I want to find the strain along [010] under uniaxial stress at which WMoTe4 (C2/m) has an effective hole mass of 1.218 mₑ, within 0.008 mₑ. For this I use LDA in SIESTA 5.4.2. Before these calculations, the structures had been relaxed with another method, namely rev-vdW-DF2. I can only run the calculation at 0, +1.2, +2.4 and +3.6 %, so I will restrict the search to these settings.

Starting at 0 %, I find 1.334 mₑ. My first run used a setting at one end of the range, and the value came out too high. That leaves settings on one side only, so I try +2.4 % next, which gives 1.232 mₑ. The last step went the right way but not far enough, so I go on to +3.6 %. This gives 1.192 mₑ. The target 1.218 mₑ lies between the results for +2.4 % and +3.6 %, which are neighbouring settings, but neither is close enough. The nearer of the two is +2.4 %, with 1.232 mₑ. A straight line between them would reach the target at about +2.8 %.

I collect every run from the steps above in the following table, in the order in which they were made.

```
strain (%)  hole mass (mₑ)
0                    1.334
2.4                  1.232
3.6                  1.192
```